The aim was to find the biaxial strain in the (010) plane at which Na6BrCl5 (Cmmm) has a maximum zone-centre phonon frequency without LO shift of 206.5 cm⁻¹, to within 1.0 cm⁻¹, using PBE calculations in VASP. Calculations are available only at -1.5, -1, -0.5 and 0 %, so the answer is limited to these settings.

Starting at 0 %, we obtain 190.8 cm⁻¹.

With the first run at an extreme setting giving too low a value, there was only one way to go, and -1 % was run next, giving 206.4 cm⁻¹. The target, 206.5 cm⁻¹, is thus reached within the tolerance after two runs, and the search ends.